This entry searches 8 crystals that contain gold for an elastic constant C11 of 149 GPa, within 3 GPa. Each candidate is calculated in turn with optB88-vdW in VASP. The table lists the volume per atom of each candidate, taken from earlier calculations.

```json
[
  {"candidate": "Mg2AuAs", "structure": "Heusler", "volume per atom (Å³)": 18.88},
  {"candidate": "CuAu3", "structure": "Cu3Au type", "volume per atom (Å³)": 16.58},
  {"candidate": "AuPd2Sn", "structure": "P4/mmm", "volume per atom (Å³)": 17.31},
  {"candidate": "Ga2Au", "structure": "antifluorite", "volume per atom (Å³)": 20.00},
  {"candidate": "MgAu", "structure": "CsCl type", "volume per atom (Å³)": 17.82},
  {"candidate": "AuSb2", "structure": "fluorite", "volume per atom (Å³)": 27.29},
  {"candidate": "AgAu3", "structure": "Cu3Au type", "volume per atom (Å³)": 17.83},
  {"candidate": "Al2Au", "structure": "antifluorite", "volume per atom (Å³)": 18.50}
]
```

Among crystals that contain gold, those with a larger volume per atom mostly have a lower elastic constant C11. The search uses this as a guide. First candidate: Ga2Au, with an elastic constant C11 of 80 GPa. The value falls short. Moving to a smaller volume per atom, the next candidate is AuPd2Sn (17.31 Å³). It gives 177 GPa. By a straight line through the last two results, the target lies at a volume per atom of about 18.09 Å³. Among those not yet calculated, AgAu3 is closest, with 17.83 Å³. Its result is 149 GPa. This crystal is the one sought. The search ends.